Among 10 crystals of space group R3m, one with a band gap of 5.9 eV, within 0.1 eV, is sought. Candidates are calculated one at a time with HSE06+D3(BJ) in the unnamed code. The crystal structures come from an earlier relaxation with PBEsol. The table lists the known mean atomic mass of every candidate.

```
candidate	mean atomic mass (u)
Al2GaIn2P5	51
KNbO3	36
Li4CuAuSb2	66
Al2O3	20
ZnBeS2	35
SiGe4SnN8	39
Zn3AlInO6	39
TiSiC2	25
Y2ScGaN4	44
Al2GaInP4	45
```

The choice is guided by earlier results for crystals of space group R3m: where the mean atomic mass is higher, values of band gap are mostly lower.

The first candidate is Y2ScGaN4, with a band gap of 1.5 eV.

The value is too low, so Al2O3 is tried next for its lower mean atomic mass of 20 u. It gives 5.9 eV.

Being close enough to 5.9 eV, this crystal ends the search.